# Choosing one of the crystals of three elements by its elastic constant C44

The question here was which of the 13 crystals of three elements reaches an elastic constant C44 of 36.9 GPa to within 8.0 GPa. I used r2SCAN in VASP and calculated the candidates one after the other. From earlier calculations, I already knew the mean nearest-neighbour distance of each candidate. These values are listed here:

<table>
<tr><th>candidate</th><th>structure</th><th>mean nearest-neighbour distance (Å)</th></tr>
<tr><td>ZrAlC2</td><td>P4/mmm</td><td>2.2215</td></tr>
<tr><td>Cd2HgTe3</td><td>I-4m2</td><td>2.8409</td></tr>
<tr><td>GaBP2</td><td>R3m</td><td>2.0749</td></tr>
<tr><td>AlGa2N3</td><td>I-4m2</td><td>1.9209</td></tr>
<tr><td>SnPb3Te4</td><td>Pm-3m</td><td>3.2477</td></tr>
<tr><td>CaSiO3</td><td>cubic perovskite</td><td>1.9355</td></tr>
<tr><td>Sc3InB</td><td>Pm-3m</td><td>2.5379</td></tr>
<tr><td>KCoF3</td><td>cubic perovskite</td><td>2.1843</td></tr>
<tr><td>TaAgO3</td><td>cubic perovskite</td><td>2.1454</td></tr>
<tr><td>MgScAg2</td><td>Heusler</td><td>2.9064</td></tr>
<tr><td>InAgO</td><td>P4/mmm</td><td>2.2801</td></tr>
<tr><td>SrPd2O6</td><td>P-31m</td><td>2.0221</td></tr>
<tr><td>Ti4C3N</td><td>Pm-3m</td><td>2.1528</td></tr>
</table>

Earlier results for crystals of three elements show that those with a larger mean nearest-neighbour distance mostly have a lower elastic constant C44. I used this to guide my choice. For Ti4C3N, the first candidate, I got an elastic constant C44 of 206.3 GPa. Because the result was too high, I looked for a larger mean nearest-neighbour distance and chose SnPb3Te4 at 3.2477 Å. I got 15.8 GPa. To bring the result up, I went to Cd2HgTe3, which has a smaller mean nearest-neighbour distance (2.8409 Å). Its result was 19.9 GPa. Because the result was too low, I looked for a smaller mean nearest-neighbour distance and chose InAgO at 2.2801 Å. I got 6.5 GPa. The result for InAgO moved away from the target, against the rule of thumb, so the mean nearest-neighbour distance is clearly not all that matters. I continued the search anyway. Since the result was below the target, I moved to a smaller mean nearest-neighbour distance and tried KCoF3 (2.1843 Å), which gave 34.3 GPa. This crystal is the one I was looking for, so the search ended there.